## Which share of Ag replaced by In sets the density of states near the Fermi level of TiAg (P4/nmm) to a given value

The aim is the share of Ag replaced by In at which TiAg (P4/nmm) has a density of states near the Fermi level of 0.599 states/eV per atom (tolerance 0.005 states/eV per atom). Runs were done with PBEsol in VASP. The setting can only take the values 0, 6.25, 12.5 and 25 %.

I began at 25 % and got 0.663 states/eV per atom.

Too high at the extreme setting means the remaining settings are all on one side. The next run uses 12.5 % and returns 0.599 states/eV per atom. That is close enough to 0.599 states/eV per atom to be within the tolerance, so no further runs are needed.